The aim is to find the pressure for which Pt (fcc) has a volume per atom of 14.922 Å³, with a tolerance of 0.010 Å³. Each run is a calculation with MEAM in LAMMPS. Calculations are available only at the following settings: 0, 1.5, 3 and 6 GPa.

We start at 0 GPa, which gives 15.029 Å³.

Given that the value is too high and that pressure lowers the volume per atom, the appropriate next setting is 3 GPa. It yields 14.878 Å³.

The last two runs, joined by a straight line, point to about 2.1 GPa. The nearest available setting is 1.5 GPa. It gives 14.952 Å³.

The closest result is 14.952 Å³, obtained with 1.5 GPa. That setting and its neighbour form the pair 1.5 GPa and 3 GPa, whose results bracket 14.922 Å³ without either falling within the tolerance. A straight line between them meets the target at approximately 2.1 GPa.